**Searching among crystals with the rock-salt structure for a crystal with a chosen transverse speed of sound**

Target for this search: a transverse speed of sound of 2.2 km/s, within 0.1 km/s, among 9 crystals with the rock-salt structure. Candidates are calculated in turn with PET-OMAD-S in UPET 0.3.1.

Each candidate's volume per atom, taken from earlier calculations, appears in the following table.

<table>
<tr><th>candidate</th><th>volume per atom (Å³)</th></tr>
<tr><td>CsH</td><td>30.6</td></tr>
<tr><td>KH</td><td>22.0</td></tr>
<tr><td>RbCl</td><td>35.0</td></tr>
<tr><td>LuN</td><td>12.7</td></tr>
<tr><td>NaI</td><td>32.9</td></tr>
<tr><td>YN</td><td>14.3</td></tr>
<tr><td>NaH</td><td>13.8</td></tr>
<tr><td>RbH</td><td>26.1</td></tr>
<tr><td>LiH</td><td>7.8</td></tr>
</table>

For crystals with the rock-salt structure, earlier results indicate that transverse speed of sound mostly falls where volume per atom is larger. The search uses this to pick candidates.

For the first candidate, NaH, the transverse speed of sound comes out at 3.6 km/s. Since the result is above the target, RbH is chosen next for its larger volume per atom of 26.1 Å³. Its result is 1.8 km/s. Joining the last two results by a straight line gives a volume per atom of about 23.4 Å³. KH, with 22.0 Å³, is nearest among those left and yields 2.7 km/s. Closest so far is RbH, at 1.8 km/s. Based on the results and the search rule, the wanted volume per atom lies between 22.0 Å³ and 26.1 Å³, but none of the candidates still untried falls there. The search is therefore closed without a match.